The aim is a density of 12.67 g/cm³ (tolerance 0.01 g/cm³) for Rh (fcc), to be reached by varying the pressure. Calculations use PBEsol in the unnamed plane-wave code. The accessible settings are restricted to -2, -1, 0, 0.9, 2.1, 4.5, 9, 15, 22.5 and 30 GPa.

The search begins at 0.9 GPa, with a result of 12.69 g/cm³. -1 GPa is chosen next because the value is too high and pressure raises the density. This run gives 12.61 g/cm³. Since the results at -1 GPa and 0.9 GPa bracket the target, we run at 0 GPa, between them, and obtain 12.66 g/cm³. No further adjustment is required, as this result meets the tolerance.